Aim: among 14 crystals that contain aluminium, find one with a formation energy of -0.17 eV/atom, within 0.02 eV/atom. Candidates are calculated one by one with PBEsol+D3(BJ) in GPAW 26.7.0.

Known volume per atom per candidate, taken from previous calculations:

| candidate | volume per atom (Å³) |
|---|---|
| Al2GaN3 (Cmc2_1) | 10.776 |
| AlAs (zinc blende) | 22.360 |
| AlGaIn2AsP3 (Cm) | 22.794 |
| AlIn2Sb2P (P3m1) | 28.433 |
| Al4P3N (Amm2) | 17.157 |
| AlInAsP (R3m) | 23.383 |
| AlInP2 (P-4m2) | 22.161 |
| AlSb (zinc blende) | 28.236 |
| Al2BAsP2 (I-4m2) | 17.584 |
| GaAlAs2 (P3m1) | 22.364 |
| CsKNaAlH6 (F-43m) | 13.376 |
| Al2SbAs (R3m) | 25.205 |
| Al2GaB3As3N3 (P-62m) | 14.818 |
| Al2GaB3P3N3 (P-62m) | 13.703 |

Among crystals that contain aluminium, those with a larger volume per atom have mostly had a higher formation energy in earlier results. The choice follows this trend.

Run 1: GaAlAs2. Result -0.30 eV/atom.

Being below the target, this result points to a crystal with a larger volume per atom. Al2SbAs, whose volume per atom is 25.205 Å³, gives -0.16 eV/atom.

The target was -0.17 eV/atom, and this crystal meets it. Search stopped after two runs.